This section searches 9 crystals of the Cu3Au type that contain germanium for one whose lattice parameter a is 3.499 Å, within 0.020 Å. Each candidate is calculated separately with LDA in VASP. The table below lists each candidate together with its mean atomic mass, which is already known.

```
candidate  mean atomic mass (u)
Ta3Ge                       154
Mn3Ge                        59
Ni3Ge                        62
Fe3Ge                        60
LaGe3                        89
V3Ge                         56
Cr3Ge                        57
Nb3Ge                        88
Ru3Ge                        94
```

The choice was guided by a trend found in earlier results for crystals of the Cu3Au type that contain germanium: where the mean atomic mass is higher, the lattice parameter a is mostly larger as well.

The first candidate is Ru3Ge, with a calculated lattice parameter a of 3.771 Å.

Since the result is too high, Ni3Ge is chosen next for its lower mean atomic mass of 62 u. Its calculated value is 3.497 Å.

As the result lies within the tolerance, the search ended with this crystal.